For HfNbS4 (single layer), we seek the biaxial strain in its plane at which the density of states near the Fermi level comes to 0.439 states/eV per atom within 0.005 states/eV per atom, using PBEsol calculations in ABINIT 10.8.3. Calculations are available only at -2, -1, 0, +1 and +2 %, so the answer must be chosen from these settings.

A first calculation at 0 % yields 0.374 states/eV per atom.
The result lies below the target, but one run cannot tell which way the setting should move. A run at +2 % gives 0.439 states/eV per atom.
With this result inside the tolerance, the search stops.